### SiC (P6_3mc): choice of strain along [1-100] under uniaxial stress for a target volume per atom

This entry looks for the strain along [1-100] under uniaxial stress at which SiC (P6_3mc) has a volume per atom of 10.53 Å³, within 0.01 Å³. The runs use PBEsol in VASP. Only 0, +0.8, +1.6 and +2.4 % can be used as settings.

First run: 10.41 Å³ at +0.8 %. So far the result is too low. Since stretching a crystal usually gives it more volume, the search moves to +2.4 %. The value there is 10.53 Å³. This lies close enough to the target of 10.53 Å³. The search stops after two runs.